The task is to find the biaxial strain in the (0001) plane at which Ti8Al4CN3 (P-3m1) has a strain normal to the plane of 0.8 %, within 0.2 %. The runs use CHGNet 0.3.0 in the chgnet package. The calculations can be done at -2, -1, +1 and +2 % and at no other setting.

First run: -2 %, giving 1.8 %.

Because a crystal that is stretched in a plane usually gets thinner across it and the current value is too high, the next setting to try is +1 %. This yields -1.0 %.

Draw a straight line through the last two results. It meets the target at roughly -0.9 %. Next run: -1 %, giving 0.8 %.

The tolerance is met. The search stops here.